**Finding the biaxial strain in the (10-10) plane that gives SrMg2CO (P3m1) a chosen volume per atom**

Which biaxial strain in the (10-10) plane gives SrMg2CO (P3m1) a volume per atom of 15.13 Å³, within 0.03 Å³? To find out, we calculate the volume per atom with PBEsol in VASP 6.6.1 at several settings. Only the settings -2.4, -1.6, -0.8 and 0 % are open to calculation, and no values in between can be tried.

At 0 %, the starting point, the result is 15.48 Å³. So far the value is too high. Physics gives a clear hint here: stretching a crystal usually gives it more volume. Following that hint, we move to −0.8 % and obtain 15.31 Å³.

A linear estimate from the last two runs puts the target near −1.65 %. The nearest setting we can use is −1.6 %, and it gives 15.14 Å³. This is within the tolerance, and the search ends here after three runs.